The aim of this part of the work was to locate the biaxial strain in the (110) plane for which the band gap of CdS (zinc blende) equals 0.90 eV within a tolerance of 0.01 eV. The calculations were carried out with LDA in VASP 6.6.1. Since runs are possible only at 0, +0.75, +1.5 and +2.25 %, the answer is restricted to these values.

The first calculation, at 0 %, gives 0.95 eV. With the first run at the edge of the range giving too high a value, the search could continue in one direction only, and the run at +0.75 % then gave 0.90 eV. This value lies within the tolerance, so the search was complete after two runs.